To identify which of 9 crystals that contain scandium has a formation energy of -3.21 eV/atom, within 0.08 eV/atom, candidates are calculated singly with PBE in CP2K. Values of mean nearest-neighbour distance for all candidates are available from previous calculations:

```
candidate    structure  mean nearest-neighbour distance (Å)
ScTaSi2O8        I-4m2                                 1.71
YScAl2N4          Pmm2                                 2.11
LuScBiP           P2/m                                 2.81
ScPS4              I-4                                 2.14
Ba2ScNbO6         Pmm2                                 2.17
KScTeS             R3m                                 2.87
YScAl2O6           R32                                 1.95
Sc2TaNbN4O2       Amm2                                 1.95
K2LaScTe4         C2/m                                 3.17
```

In earlier results for crystals that contain scandium, the formation energy is mostly higher when the mean nearest-neighbour distance is larger. This relation is used to select the next candidate.

The search starts with KScTeS, which gives -1.53 eV/atom.

The result is too high. The next candidate, YScAl2O6, has a smaller mean nearest-neighbour distance (1.95 Å) and gives -3.23 eV/atom.

The result agrees with the target of -3.21 eV/atom within the tolerance. The search ends with this crystal.